**Pressure and the product of resistivity and mean free path of Mo (bcc)**

At which pressure does the product of resistivity and mean free path of Mo (bcc) come to 6.785 ×10⁻¹⁶ Ω m², within 0.010 ×10⁻¹⁶ Ω m²? I used LAK calculations in VASP to find out. I can only run the calculation at the following settings: 0, 1.5, 3 and 6 GPa.

At 0 GPa, the first run gives 6.896 ×10⁻¹⁶ Ω m². At the extreme setting used first, the result was too high. I therefore turned to the remaining side and ran 1.5 GPa, which gives 6.844 ×10⁻¹⁶ Ω m². Taking the last two runs and joining them by a straight line gives about 3.2 GPa for the target. Running 3 GPa, the closest available, gives 6.788 ×10⁻¹⁶ Ω m². With this result the search is finished, after three runs in total.